The task is to find the share of Ta replaced by V at which Ta2O5 (Pmmn) has a lattice parameter a of 3.829 Å, to within 0.003 Å. The calculations use r2SCAN+SOC in the unnamed plane-wave code. Only the settings 0, 6.25, 12.5 and 25 % are available for runs.

We start at 12.5 % and obtain 3.807 Å. Since the value is too low and the direction is unknown, we try 25 %. This gives 3.782 Å.

A straight line through the last two points hits the target at about 1.5 %. At 0 %, the closest available, we obtain 3.835 Å. The target lies between the results at 0 % and 12.5 %, so the next run is at 6.25 %. It gives 3.821 Å. The target of 3.829 Å falls between the results for 0 % and 6.25 %. These are neighbouring settings, and no setting between them is available. Neither result is close enough. The nearest is 0 %, with 3.835 Å, and a straight line between the two results reaches the target at roughly 2.7 %.

The table gives each of these runs in the order in which they were carried out.

<table>
<tr><th>share replaced (%)</th><th>a (Å)</th></tr>
<tr><td>12.5</td><td>3.807</td></tr>
<tr><td>25</td><td>3.782</td></tr>
<tr><td>0</td><td>3.835</td></tr>
<tr><td>6.25</td><td>3.821</td></tr>
</table>